### Searching crystals that contain niobium for a target density of states near the Fermi level

The aim is a density of states near the Fermi level of 0.51 states/eV per atom, within 0.02 states/eV per atom, among 12 crystals that contain niobium. Each candidate gets its own PBEsol calculation in Quantum ESPRESSO 7.5. Known volumes per atom of the candidates, taken from earlier calculations:

\begin{tabular}{lrr}
\hline
candidate & structure & volume per atom (Å³) \\
\hline
Ti2NbN3 & I4/mmm & 9.74 \\
Ta2Nb & CdI2 type & 18.11 \\
NbW4 & Fmmm & 16.00 \\
NbNi2Rh & P4/mmm & 12.72 \\
NbNiSi2Ge2 & C2 & 14.55 \\
Nb2S5 & P2/m & 23.80 \\
TiNb2Al & P4/mmm & 16.64 \\
NbCrN2 & R-3m & 9.43 \\
Nb3InN4 & Pm-3m & 11.05 \\
NbTeF2 & P4/mmm & 21.99 \\
TaNb2N3 & P-3m1 & 10.49 \\
ZrNbW2N2 & Amm2 & 13.28 \\
\hline
\end{tabular}

Earlier results for crystals that contain niobium show that those with a larger volume per atom mostly have a higher density of states near the Fermi level. This guides the choice among the candidates.

Starting with Nb2S5, the result is 0.58 states/eV per atom. Too high. Next is NbTeF2, which has a smaller volume per atom (21.99 Å³), giving 0.56 states/eV per atom. A linear estimate from the last two results places the target near a volume per atom of 17.46 Å³. The closest remaining candidate is Ta2Nb (18.11 Å³), which gives 1.29 states/eV per atom. So the rule of thumb fails for Ta2Nb, whose result moved away from the target. Other factors besides volume per atom are at work, and the search continues. With the value too high, Ti2NbN3 comes next for its smaller volume per atom of 9.74 Å³, and it gives 0.42 states/eV per atom. The linear estimate from the last two results is a volume per atom of about 10.61 Å³. Of the crystals left, TaNb2N3, at 10.49 Å³, is nearest, and it gives 0.42 states/eV per atom. With the value too low, NbNi2Rh comes next for its larger volume per atom of 12.72 Å³, and it gives 0.50 states/eV per atom. That matches the target within tolerance, and the search ends with this crystal.